### Tuning the band gap of Si5GeN8 (R-3m) through the pressure

We want to know the pressure for which the band gap of Si5GeN8 (R-3m) comes to 2.492 eV within 0.008 eV. Calculations with AM05, carried out in VASP 6.6.1, will tell us. Before these calculations, all structures were relaxed with a different method, PBEsol. Only 0, 3, 6, 9 and 12 GPa are available as settings for the runs, and any answer must be chosen from among them.

The first calculation, at 0 GPa, yields 2.369 eV. Run one took an extreme setting and fell short. Settings on one side are all that is left. Trying 3 GPa gives 2.411 eV. The linear estimate based on the last two runs is about 8.8 GPa. Since 9 GPa is the nearest setting we have, we run there and find 2.490 eV. That is close enough to the target of 2.492 eV, and the search stops after three runs.